At what share of Tl replaced by Mg does the bulk modulus of YTl (CsCl type) reach 51 GPa, within 1 GPa? Calculations with PBEsol in VASP 6.6.1 are used to answer this. Calculations are available at the following settings only: 0, 33.3, 66.7 and 100 %.

At 100 %, the starting point, the result is 43 GPa. The search began at the end of the range. That first value was too low. So the remaining settings all lie on one side. Next comes 33.3 %, which gives 60 GPa.

Drawing a straight line through the two latest results gives roughly 69 %. The run is made at 66.7 %, the nearest available, and returns 52 GPa. The target of 51 GPa is met at 66.7 %, with 52 GPa, after three runs.